Which strain along [100] under uniaxial stress brings the volume per atom of BiFeO3 (P4mm) to 13.215 Å³, within 0.008 Å³? Calculations with rev-vdW-DF2 in VASP can answer this. Calculations can only be run at the following settings: -1.5, 0, +1.5 and +3 %.

At 0 %, the calculation gives 13.107 Å³. Because stretching a crystal usually gives it more volume, and the current value is too low, the appropriate next step is +3 %. The run there gives 13.218 Å³. This meets the target within the tolerance. The search is complete after two runs.